Finding the biaxial strain in the (010) plane that gives Si3Ge2 (Cm) the wanted density

At which biaxial strain in the (010) plane does the density of Si3Ge2 (Cm) reach 3.788 g/cm³, within 0.008 g/cm³? We answer this with Tersoff calculations in LAMMPS 22 Jul 2025. Only -3, -2, -1 and 0 % are available as settings for the runs.

The first run, at −2 %, gives 3.734 g/cm³.

The current value is too low. Physics tells us that stretching a crystal usually lowers its density. On that basis we pick −3 % next and get 3.789 g/cm³.

That is within the tolerance, so no further runs are needed.